Problem: at which biaxial strain in the (100) plane does the volume per atom of Zr3HfO8 (I-42m) reach 11.152 Å³, within 0.020 Å³? Calculations with PBEsol in VASP answer this. Runs can be done only at -0.75, 0, +0.75 and +1.5 %.

Run one is made at +1.5 % and gives 11.284 Å³. Next step: 0 %, chosen because the value is too high and stretching a crystal usually gives it more volume. This run gives 11.021 Å³. By a linear estimate from the last two runs, the target lies near +0.75 %. The closest setting available, +0.75 %, gives 11.153 Å³. Since this lies within the tolerance of the target value, no further runs are needed.